The task was to find, by calculation with PBEsol in GPAW, the pressure at which Al6CuRu2 (C2/m) has a lattice parameter b of 3.1444 Å within 0.0030 Å. Keep in mind that we can run it at 0, 2.5, 5 and 10 GPa, and at no other setting.

The first run, at 10 GPa, gave 3.0869 Å. Up to now the value is too low. It is known that pressure usually shortens the lattice parameters. Following that, the search moves on to 2.5 GPa, where the result is 3.1287 Å. Drawing a straight line through the last two results puts the target at roughly −0.3 GPa. The closest setting I could use was 0 GPa, and it gave 3.1444 Å. That meets the target within the tolerance, so there was no need to go further. In all, the search used three runs.